Adjusting the biaxial strain in the (110) plane to obtain a target volume per atom for Ba2CaWO6 (I4/m)

Calculations with vdW-DF in SIESTA were used to establish the biaxial strain in the (110) plane at which Ba2CaWO6 (I4/m) attained a volume per atom of 15.399 Å³, with a tolerance of 0.050 Å³. The grid of settings comprised -4.5, -3, -1.5 and 0 % only.

At -3 %, the initial calculation yielded 15.088 Å³.

Because stretching a crystal usually gives it more volume, and the result up to that point was too low, 0 % was chosen next. It gave 15.725 Å³.

From the last two points, a linear estimate put the target at roughly -1.5 %. The closest setting, -1.5 %, was used next and gave 15.399 Å³.

This was within the tolerance, and the search ended.